Searching crystals that contain platinum for a target density

This section searches 12 crystals that contain platinum for a density of 6.182 g/cm³ within 0.300 g/cm³. Each candidate is calculated in turn with MACE-MPA-0 in MACE 0.3.16. The mean atomic mass of each candidate is already known and appears in the following table.

```
candidate,structure,mean atomic mass (u)
Co2PtRh,P3m1,103.96
Al4CoPtRu2,Cmmm,70.51
Co3Ni8Pt,C2/m,70.12
Co2PtRu2Si10,R3m,53.06
Pt3PO4F3,R3,67.02
Fe7Pt,Cmmm,73.25
KNaPt4Se3S3,Cm,97.96
Pd3Pt,Cu3Au type,128.59
NbPt2Mo,Pmm2,144.75
MnFe3Ni5Pt3,Pmmm,91.76
PtRu5,P-3m1,116.74
Cs2PtH6,Fm-3m,51.88
```

Earlier results for crystals that contain platinum show that those with a higher mean atomic mass mostly have a higher density. This guides the choice of candidates.

We calculate KNaPt4Se3S3 first and obtain 6.777 g/cm³. The value exceeds the target, so we move to MnFe3Ni5Pt3, whose mean atomic mass of 91.76 u is lower. It gives 11.932 g/cm³. With MnFe3Ni5Pt3, the search moves away from the target instead of toward it, so the mean atomic mass is not the only factor. Since the result is too high, the next candidate has a lower mean atomic mass. We choose Cs2PtH6 (51.88 u) and obtain 4.296 g/cm³. Drawing a straight line through the two latest results, we expect the target at a mean atomic mass of about 61.73 u. We take Pt3PO4F3, at 67.02 u the closest left, and obtain 6.425 g/cm³. This crystal meets the target of 6.182 g/cm³, and the search stops.